Question: which of 11 crystals of 5 elements has a band gap of 1.557 eV, within 0.100 eV? We calculate the band gap one candidate at a time, using mBJ in VASP. The geometries come from an earlier relaxation with r2SCAN. For all candidates, the mean atomic mass is known in advance:

```json
[
  {"candidate": "MgZn2GaInO6", "structure": "Pm", "mean atomic mass (u)": 39.60},
  {"candidate": "TiFePbBiO6", "structure": "Imm2", "mean atomic mass (u)": 61.59},
  {"candidate": "HfIn4Si2GeO14", "structure": "Cm", "mean atomic mass (u)": 45.03},
  {"candidate": "Mg4Ga2Ag2Se7S", "structure": "Pm", "mean atomic mass (u)": 64.83},
  {"candidate": "MgAlInTe2S2", "structure": "C2", "mean atomic mass (u)": 69.35},
  {"candidate": "Li2ZnGeTe2Se2", "structure": "P1", "mean atomic mass (u)": 70.63},
  {"candidate": "LuYScAlO6", "structure": "R3", "mean atomic mass (u)": 43.18},
  {"candidate": "ZnAl2In2CdO8", "structure": "Imm2", "mean atomic mass (u)": 42.10},
  {"candidate": "BaMgZrHfO6", "structure": "I-4", "mean atomic mass (u)": 52.73},
  {"candidate": "AlInHgTe2S2", "structure": "C2", "mean atomic mass (u)": 94.53},
  {"candidate": "Mg4Ga2Ag2Se3S5", "structure": "P1", "mean atomic mass (u)": 53.10}
]
```

We pick candidates using earlier results for crystals of 5 elements. In that group, a higher mean atomic mass mostly means a smaller band gap. Candidate 1 is TiFePbBiO6. It gives 1.888 eV. Above target. The next choice is MgAlInTe2S2, with a higher mean atomic mass of 69.35 u. Its result is 2.242 eV. The result for MgAlInTe2S2 moved away from the target, against the rule of thumb. So the mean atomic mass is not all that matters. Since the value is too high, we look for a higher mean atomic mass. Li2ZnGeTe2Se2 has 70.63 u. It gives 1.952 eV. This is too high. So we pick a crystal with a higher mean atomic mass: AlInHgTe2S2, at 94.53 u. It gives 1.578 eV. This crystal meets the target of 1.557 eV within the tolerance. We stop here, after four runs.